Matching the mean nearest-neighbour distance of CrAgS2 (R3m) to a target through the biaxial strain in the (0001) plane

Question: which biaxial strain in the (0001) plane gives CrAgS2 (R3m) a mean nearest-neighbour distance of 2.3548 Å, to within 0.0010 Å? Runs with VASP at the PBEsol level settle it. No setting other than -4.5, -3, -1.5 and 0 % can be run.

Starting at 0 %, we obtain 2.3743 Å. Because stretching a crystal usually moves its atoms apart, a result that is too high points to -1.5 %. That run gives 2.3645 Å.

A linear estimate from the last two runs puts the target at about -3.0 %, so we run the closest setting, -3 %, and get 2.3554 Å. The target, 2.3548 Å, is met within tolerance, and the search ends.